# Finding a target electronic permittivity among crystals that contain boron

The goal is to find, among 12 crystals that contain boron, one with an electronic permittivity of 11.2 ± 0.2. Each candidate is calculated with PBEsol in VASP. For each candidate, the band gap is already known from previous calculations:

```
candidate    structure  band gap (eV)
VBO4               I-4          2.903
AlBPN       I2_12_12_1          0.573
KZn2BO3F2          R32          3.393
ScBO3             R-3c          4.231
ScAl2BN4         P-42m          2.197
RbBe2BO3F2         R32          6.065
KB3H3            Fm-3m          4.881
CaAlSnBO6           R3          3.014
Al2B2PN3            Pm          1.127
MgTiB2O6           R-3          2.959
Al3BN4           P-43m          3.236
Al2BN3            Immm          2.409
```

Earlier results for crystals that contain boron show that those with a larger band gap mostly have a lower electronic permittivity. This guides the choice of the next candidate. The first candidate is RbBe2BO3F2, with an electronic permittivity of 2.2. Since the value is too low, we choose AlBPN, whose band gap is smaller at 0.573 eV. The result is 11.2. This crystal matches the target of 11.2, and the search ends after two runs.